Finding a suitable band gap among crystals of three elements

This page records a search among 15 crystals of three elements for a band gap of 3.90 eV (tolerance 0.20 eV). Each candidate was calculated individually with HSEsol as implemented in VASP 6.6.1. Before these calculations, all structures were relaxed with PBEsol. The known mean atomic masses of the candidates are as follows.

<table>
<tr><th>candidate</th><th>mean atomic mass (u)</th></tr>
<tr><td>Ga2CdTe4 (I-4)</td><td>108.89</td></tr>
<tr><td>Cd4SeS3 (P-43m)</td><td>78.10</td></tr>
<tr><td>GaAlAs2 (P-4m2)</td><td>61.64</td></tr>
<tr><td>ScGaN2 (P-4m2)</td><td>35.67</td></tr>
<tr><td>YTaO4 (P2/c)</td><td>55.64</td></tr>
<tr><td>YCuO2 (R-3m)</td><td>46.11</td></tr>
<tr><td>MgZnTe2 (R3m)</td><td>86.22</td></tr>
<tr><td>GaInN2 (P-4m2)</td><td>53.14</td></tr>
<tr><td>ScPO4 (I4_1/amd)</td><td>23.32</td></tr>
<tr><td>B2SbAs (R3m)</td><td>54.58</td></tr>
<tr><td>GeSnO4 (Cmmm)</td><td>42.56</td></tr>
<tr><td>Al3SbAs2 (P3m1)</td><td>58.76</td></tr>
<tr><td>MgZn3O4 (R3m)</td><td>35.56</td></tr>
<tr><td>LiAl5O8 (Pmna)</td><td>19.27</td></tr>
<tr><td>MgZnO2 (Pmc2_1)</td><td>30.42</td></tr>
</table>

Earlier results for crystals of three elements show that those with a higher mean atomic mass mostly have a smaller band gap. This tendency guides the choice of the next candidate.

The first candidate is MgZnTe2, whose band gap comes out as 2.16 eV.

As the result falls short of the target, the search moves to a lower mean atomic mass. The next candidate, GaAlAs2 (61.64 u), yields 1.77 eV.

Contrary to the rule of thumb, the result for GaAlAs2 moved away from the target, so the mean atomic mass is evidently not the only factor. The search continues. As the result falls short of the target, the search moves to a lower mean atomic mass. The next candidate, MgZn3O4 (35.56 u), yields 2.68 eV.

To raise the result, a candidate with a lower mean atomic mass is needed. LiAl5O8, at 19.27 u, gives 6.85 eV.

Linear estimate from the last two results: a mean atomic mass of about 30.79 u. The closest remaining candidate is MgZnO2, at 30.42 u. It gives 3.73 eV.

This is the crystal that was looked for, and the search concludes after five runs.